# LiTaO3 (R-3c): adjusting share of Li replaced by Na to reach a given density

The task in this entry is to find the share of Li replaced by Na at which the density of LiTaO3 (R-3c) comes to 7.357 g/cm³, with a tolerance of 0.010 g/cm³. I use r2SCAN in VASP. Only the settings 0, 25, 50, 75 and 100 % are open to calculation.

Beginning with 75 %, I get 7.123 g/cm³. This lies too low, but from one point I cannot tell which way the setting should move. A second run at 25 % gives 7.297 g/cm³. From the last two runs, a straight line points to about 8 %. At 0 %, the nearest available setting, the result is 7.364 g/cm³. The result falls inside the tolerance, and I stop the search at this point.